## Finding the volume per atom that sets the pressure of BAs (zinc blende)

We ask at which volume per atom the pressure of BAs (zinc blende) reaches -6.1 GPa, within 0.9 GPa. PBE0 calculations in VASP answer this. Calculations are available only at 13.081, 13.684, 13.9, 14.444 and 16.072 Å³.

A first run at 14.444 Å³ yields -8.1 GPa. Because a smaller volume means a higher pressure, a result that is too low points to 13.9 Å³. That setting gives -3.5 GPa. Between the neighbouring settings 13.9 Å³ and 14.444 Å³, the result passes through the target of -6.1 GPa. Neither setting is within the tolerance. The nearest result is -8.1 GPa at 14.444 Å³. By linear interpolation, the target would be reached at about 14.21 Å³.